# Determination of the strain along [11-20] under uniaxial stress that gave MgSe (wurtzite) the wanted mean nearest-neighbour distance

The task was to find the strain along [11-20] under uniaxial stress at which the mean nearest-neighbour distance of MgSe (wurtzite) reached 2.5753 Å, within 0.0005 Å. This was determined with MN15 calculations in VASP. The calculations could be set up at -2.25, -1.5, -0.75 and 0 % and at no other settings.

The starting point was -0.75 %. The result was 2.5768 Å. It was known that stretching a crystal usually moves its atoms apart. As the current value was too high, the search moved to -1.5 %, which gave 2.5741 Å. The search was closed with no setting inside the tolerance. Results for -1.5 % and -0.75 %, which were neighbours in the available set, lay on either side of 2.5753 Å. -1.5 % gave the closer value, 2.5741 Å. A straight-line fit between them reached the target at approximately -1.17 %.